Reaching a target volume per atom in Sr2LiPt (Cm) by adjusting the share of Sr replaced by Ca

The question here is at which share of Sr replaced by Ca the volume per atom of Sr2LiPt (Cm) reaches 27.53 Å³, within 0.30 Å³. We answer it with r2SCAN calculations in the unnamed plane-wave code. The available settings are limited to 0, 33.3, 50, 83.3 and 100 %.

At 83.3 %, the first calculation yields 28.46 Å³. Since the value is too high and one run shows no direction, we add a run at 50 %. It comes out at 30.22 Å³. We went in the wrong direction, so we turn around and calculate at 100 %. The result is 27.62 Å³. The result falls within the tolerance, so the search is finished after three runs.

For reference, here are all of these runs again, in the order they were carried out.

```
share replaced (%),volume per atom (Å³)
83.3,28.46
50,30.22
100,27.62
```